Among 8 crystals that contain tin, I wanted to find one with a band gap of 3.10 eV, allowing 0.10 eV. Rather than calculating all of them, I computed the band gap with rSCAN in GPAW 26.7.0 for one candidate after another. I did not relax the structures with the method used for the properties but beforehand, with PBE.

To guide the search, I use the mean atomic mass, which is known for all candidates and given below.

| candidate | structure | mean atomic mass (u) |
|---|---|---|
| SiSn3O8 | Pmmm | 42.7 |
| Ti2SnPbO6 | P4/mmm | 51.8 |
| Cs2RbSn3Br9 | P-3m1 | 95.1 |
| Cu6GeSn | Pmm2 | 71.6 |
| SnSiO4 | Cmmm | 35.1 |
| NaSnIBr2 | P4/mmm | 85.7 |
| Mg2SiSnO6 | R3 | 29.1 |
| CuAuSn4Pb4 | C2 | 156.4 |

Among crystals that contain tin, a higher mean atomic mass has mostly gone together with a smaller band gap in earlier results, and I let this guide my choice.

The search starts with Ti2SnPbO6. Its band gap is 1.53 eV.

Since the value falls short of the target, the next candidate should have a lower mean atomic mass. I chose SnSiO4 (35.1 u) and obtained 2.53 eV.

The result is below the target. Moving to a lower mean atomic mass, I took Mg2SiSnO6, at 29.1 u, which gives 4.04 eV.

The search therefore ends without a match. Taken together with the rule I followed in choosing candidates, the results so far place the wanted crystal at a mean atomic mass between 29.1 u and 35.1 u, yet none of the candidates I have not tried falls in that interval. The nearest result came from SnSiO4, at 2.53 eV.